### A crystal with the wanted density of states at the Fermi level among crystals that contain manganese

I search 13 crystals that contain manganese for a density of states at the Fermi level of 1.73 states/eV per atom, within 0.03 states/eV per atom. Each candidate gets its own PBE calculation in VASP 6.6.1.

Here is the known mean atomic mass of every candidate.

| candidate | mean atomic mass (u) |
|---|---|
| TaMnAlNi (F-43m) | 80 |
| Ba2ZrMnO6 (P4/mmm) | 52 |
| Mn6GaAuC2 (P4/mmm) | 62 |
| MnCd3O4 (Pm-3m) | 57 |
| MnSe (NiAs type) | 67 |
| Ba2MnSnO6 (P4/mmm) | 54 |
| Mn3Ni3AsP2 (P-62m) | 53 |
| Mn3CrTe4 (C2/m) | 91 |
| TiMn2BiO6 (R3) | 46 |
| Mn3CoNi2P3 (Amm2) | 48 |
| TiNbMn2O6 (R3) | 35 |
| GdMn2Sb2 (P-3m1) | 102 |
| MgMnGe2N4 (Cm) | 35 |

I let earlier results for crystals that contain manganese guide the choice. In those, the density of states at the Fermi level is mostly higher where the mean atomic mass is higher.

Mn6GaAuC2 goes first, at 0.61 states/eV per atom. Since the result lies below the target, I pick GdMn2Sb2, whose mean atomic mass is higher at 102 u. It gives 1.73 states/eV per atom. This meets the target 1.73 states/eV per atom within the tolerance, and the search ends with this crystal.